## Finding a wanted maximum zone-centre phonon frequency without LO shift among crystals of space group R3

This search asks which of 14 crystals of space group R3 has a maximum zone-centre phonon frequency without LO shift of 761 cm⁻¹ to within 20 cm⁻¹. Candidates are calculated one by one with MACE-MPA-0, using MACE 0.3.16. From earlier calculations, the candidates have the following mean nearest-neighbour distances.

| candidate | mean nearest-neighbour distance (Å) |
|---|---|
| BaSc2SnO6 | 2.1362 |
| ScGa3O6 | 1.9607 |
| YScIn2O6 | 2.1390 |
| NaHgAs3O6 | 1.8696 |
| AlGaIn2O6 | 1.9773 |
| ScIn3O6 | 2.1270 |
| LiHgAs3O6 | 1.8455 |
| Ni2PtTeO6 | 2.0709 |
| Li2TaOsSe6 | 2.5053 |
| Sc3AlO6 | 1.9901 |
| NiIr3Si4 | 2.4320 |
| GaCuSn2O6 | 2.0310 |
| KLiTaNbO6 | 2.0099 |
| ScAl3O6 | 1.8978 |

Among crystals of space group R3, a larger mean nearest-neighbour distance has in earlier results mostly gone with a lower maximum zone-centre phonon frequency without LO shift, and we use this to pick the next candidate.

First we calculate NiIr3Si4 and obtain 348 cm⁻¹. We need a higher value, so we choose ScAl3O6 with its smaller mean nearest-neighbour distance of 1.8978 Å. It gives 704 cm⁻¹. Since the value is too low, we move to LiHgAs3O6, which has a smaller mean nearest-neighbour distance (1.8455 Å). The result is 780 cm⁻¹. This crystal is the one we were looking for.